Task: find the share of Ga replaced by Al that gave HfZn3Ga3 (R-3m) a longitudinal speed of sound of 4.25 km/s, to within 0.03 km/s. The calculations were done with SevenNet-0 in SevenNet. Calculations were limited to the settings 0, 33.3, 66.7 and 100 %.

Starting at 0 %, we found 3.89 km/s.

With the first run at the end of the available range and its result too low, every remaining candidate lay on one side. We took 66.7 % next and obtained 4.27 km/s.

The value was within the tolerance of the target, which ended the search.